# How the biaxial strain in the (001) plane sets the mean nearest-neighbour distance of SrTiO3 (cubic perovskite)

Using VASP with PBE, we search for the biaxial strain in the (001) plane at which the mean nearest-neighbour distance of SrTiO3 (cubic perovskite) comes to 2.137 Å within 0.001 Å. The calculations are limited to a fixed set of settings, namely 0, +0.8, +1.6 and +2.4 %.

A first calculation at 0 % yields 2.134 Å. So far the value is too low. Since stretching a crystal usually moves its atoms apart, the next run moves to the side that this points to, with +0.8 %, and gives 2.137 Å. Since this lies within the tolerance, no further runs are needed.